To find the strain along [100] under uniaxial stress for which the volume per atom of La2AlInSiGe (Imm2) is 24.58 Å³ (within 0.01 Å³), I ran a series of PET-OMat-S calculations in UPET 0.3.1. Only -1.5, -0.75, 0, +0.75 and +1.5 % can be used as settings.

At 0 %, the first calculation yields 24.72 Å³.

I found the value to be too high. As stretching a crystal usually gives it more volume, the next setting to try was -0.75 %, and it gave 24.65 Å³.

A linear estimate from the last two points gives about -1.50 %, so I chose the nearest available setting, -1.5 %. This yields 24.58 Å³.

The value is within the tolerance, so the search was complete after three runs.